### Targeting a prescribed density of Hf3Mo3C2N4 (P-3m1) via the pressure

Calculations with r2SCAN (unnamed code) are used to find the pressure that brings the density of Hf3Mo3C2N4 (P-3m1) to 11.672 g/cm³, within 0.040 g/cm³. Calculations are available only at the following settings: 0, 5, 10 and 20 GPa.

The search starts at 0 GPa, giving 10.962 g/cm³. It is known that pressure raises the density. As the value so far is too low, the search moves to 5 GPa, which gives 11.158 g/cm³. The linear estimate is 18.1 GPa. The nearest setting, 20 GPa, is calculated next and gives 11.690 g/cm³. With this result inside the tolerance, the search concludes after three runs.